Here we search for the pressure that gives La2NiSnO6 (P4/mmm) a volume per atom of 12.38 Å³, within 0.04 Å³. Each run is a calculation with MACE-MPA-0 in MACE. One practical point before we go on: calculations can be done only at 0, 3, 6, 9 and 12 GPa.

We start at 0 GPa and get 12.99 Å³. The current result is too high. We can use what we know, namely that pressure lowers the volume per atom, to pick 3 GPa as the next setting. It gives 12.77 Å³.

A linear estimate based on the last two runs points to about 8.3 GPa. At 9 GPa, the nearest available setting, the result is 12.40 Å³. That is close enough to the target of 12.38 Å³, so the search stops here after three runs.